This part of the work searches over pressure for InN (wurtzite) until its longitudinal speed of sound matches 5.53 km/s to within 0.01 km/s, using PBEsol calculations in VASP. We can carry out the calculations at 0, 1.5, 3 and 6 GPa, and at no other settings.

The first run, at 0 GPa, gives 5.48 km/s.

A value that is too low from the very end of the range narrows things down to one side. Our next run therefore used 3 GPa, and it returned 5.58 km/s.

A straight line through the last two runs reaches the target at about 1.5 GPa. The nearest setting we can use is 1.5 GPa, which gives 5.53 km/s.

With that inside the tolerance, we can stop. The search used three runs altogether.